Which thickness of a film with (111) faces gives K2S (antifluorite) an electron affinity of 0.879 eV, within 0.007 eV? Runs with r2SCAN in GPAW are used to find it. Runs are available only at 4.3, 8.6, 12.9 and 17.2 Å.

Run one is at 8.6 Å and gives 0.800 eV. The value falls short of the target. With only one run the direction is unclear. At 17.2 Å, the second run gives 0.741 eV.

The step went the wrong way, so the search turns back. The run at 4.3 Å gives 0.876 eV. This is within the tolerance of the target, so the search stops.